### The density of crystals of space group P4mm and the search for a target value

A density of 10.033 g/cm³, within 0.200 g/cm³, is the target. The 15 candidates are crystals of space group P4mm, and each is calculated individually with PET-OMat-S in UPET 0.3.1.

The following table lists the mean atomic mass, which is known for every candidate.

```
candidate     mean atomic mass (u)
MnCr3AlGa                     51.3
Sr2VGaN4                      44.0
Cu2PbAsP                      88.0
TaWSi3Ge                      86.9
Al2Ni2CuPt                    71.7
Sc2Al2GaInN6                  34.4
Ag2PtIr3                     164.6
MgHfOs2C4                     78.9
YbWSnO6                       63.5
Al3PtRhRu                     80.0
Hg3Pb3Se4S2                  133.6
VCr2WN2                       61.1
Ti5Al10Ru                     38.1
Mn3Co3Ni2N2                   48.7
W2Mo2Si7Ge                    69.1
```

The choice of candidates rests on earlier results for crystals of space group P4mm. In these, the density is mostly higher where the mean atomic mass is higher.

The first candidate, Ag2PtIr3, gives 17.462 g/cm³.

Since the result is too high, Al3PtRhRu is chosen next for its lower mean atomic mass of 80.0 u. It yields 9.585 g/cm³.

A straight line through the last two results puts the target at a mean atomic mass of about 84.8 u. Of the crystals left, TaWSi3Ge comes nearest (86.9 u) and gives 9.869 g/cm³.

With this result, the target of 10.033 g/cm³ is met within the tolerance. The crystal sought has thus been found.